Matching a wanted volume per atom among crystals of three elements

I had 13 crystals of three elements and wanted one with a volume per atom of 28.3 Å³, give or take 1.0 Å³. Using PBE in VASP, I calculated the volume per atom for one candidate after another.

Each candidate's mean atomic mass was available before the search:

```
candidate          mean atomic mass (u)
Mg2TeS (R3m)                      52.07
Na4CdIr (F-43m)                   66.10
NaCaSe6 (Fm-3m)                   67.11
Cd3TeSe2 (P6/mmm)                103.80
Mg3SnO4 (P4/nmm)                  31.95
Be3Se2O (P-4m2)                   33.50
HfAl2N3 (P3m1)                    45.75
PbTeS4 (Cmmm)                     77.17
BiSbS4 (F-43m)                    76.50
Cs4ErTe (P6/mmm)                 137.75
MgTl2O2 (P-3m1)                   93.01
ZnBe3Se4 (Amm2)                   51.04
Be2CdS3 (P4/mmm)                  37.77
```

Earlier results for crystals of three elements show that those with a higher mean atomic mass mostly have a larger volume per atom, and I used this to guide my choice. First up is HfAl2N3, with a volume per atom of 12.1 Å³. Falling short of the target, I turned to a crystal with a higher mean atomic mass, MgTl2O2 at 93.01 u. It gives 19.0 Å³. The result is below the target, so I picked Cd3TeSe2, whose mean atomic mass is higher at 103.80 u. It gives 28.4 Å³. This crystal fits the target of 28.3 Å³, and I stopped there after three runs.